The task is to find the share of Al replaced by Sc at which the density of AlN (zinc blende) reaches 3.267 g/cm³, to within 0.009 g/cm³. Calculations with PET-OMat-S in UPET 0.3.1 are used to answer it. Runs are limited to 0, 25, 50, 75 and 100 %, and no intermediate settings are available.

We began at 100 %, which gives 3.338 g/cm³. Because the first setting was at the edge of the range and its value was too high, the remaining settings all lie in one direction. 75 % follows and returns 3.325 g/cm³. The last step went the right way but not far enough, so the next run was at 25 %. It gives 3.250 g/cm³. With the target bracketed by 25 % and 75 %, the next run was made at 50 %: 3.297 g/cm³. The target of 3.267 g/cm³ falls between the results for the neighbouring settings 25 % and 50 %. Neither is within tolerance, so the search closes with no setting found. The best available is 25 % at 3.250 g/cm³, and a straight-line estimate puts the target near 34 %.